The search covers 9 crystals that contain aluminium, looking for a minimum direct gap of 3.5 eV within 0.1 eV, and each candidate is calculated individually with PBE+D3(BJ) in SIESTA. The geometries used here come from an earlier relaxation with LDA.

The mean atomic mass, known beforehand for all candidates, is given in the table below.

```
candidate     structure  mean atomic mass (u)
AlB3As2P2           R3m                  33.9
AlP            wurtzite                  29.0
Al2GaN3          P6_3mc                  27.6
AlAs           wurtzite                  51.0
AlGaIn2As2P2       Pmm2                  67.3
Al3In2As3P2         R3m                  59.7
Al3GaSbAs3           Cm                  62.1
GaAlAs2           P-4m2                  61.6
AlGaO3              R3c                  28.9
```

Since earlier results for crystals that contain aluminium show that a higher mean atomic mass mostly comes with a smaller minimum direct gap, that relation is used to decide which candidate to try.

The search begins with AlGaIn2As2P2, for which the minimum direct gap is 1.1 eV. Being too low, this calls for a candidate with a mean atomic mass that is lower. AlB3As2P2, at 33.9 u, gives 1.5 eV. As the result lies below the target, the search continues with Al2GaN3, where the mean atomic mass is lower at 27.6 u, and obtains 3.5 eV. This is the one we were after, which ends the search after three runs.